Target: a formation energy of -0.3151 eV/atom, within 0.0300 eV/atom, among 12 crystals that contain vanadium. Each candidate is calculated in turn with MACE-MPA-0 in MACE 0.3.16. Below are the candidates with their mean nearest-neighbour distance, obtained in earlier calculations.

| candidate | structure | mean nearest-neighbour distance (Å) |
|---|---|---|
| VN | zinc blende | 1.8898 |
| VCrAs2 | Pmc2_1 | 2.4291 |
| NbVCN | R3m | 2.1189 |
| V3WSi8 | Immm | 2.5384 |
| V2MnFe | P4/mmm | 2.4807 |
| TiTa2VC4 | P2/m | 2.1635 |
| VWSi4 | I4_1/amd | 2.5770 |
| VMoAs2 | P-6m2 | 2.5207 |
| ZrV3 | Fm-3m | 2.7258 |
| VB | Cmcm | 2.0150 |
| Ta3NbV2N6 | P3 | 2.0298 |
| V13Co3 | P4/mmm | 2.5474 |

For crystals that contain vanadium, earlier results link a larger mean nearest-neighbour distance to a higher formation energy in most cases. The choice of candidates follows that trend.

First up is Ta3NbV2N6, at -0.9565 eV/atom. Since the result falls short, VMoAs2 is chosen for its larger mean nearest-neighbour distance of 2.5207 Å. Result: -0.1552 eV/atom. Linear estimate from the last two results: a mean nearest-neighbour distance of about 2.4227 Å. The closest candidate left is VCrAs2, at 2.4291 Å, which yields -0.3267 eV/atom. The crystal meets the requirement, so no further candidates are checked. Total: three runs.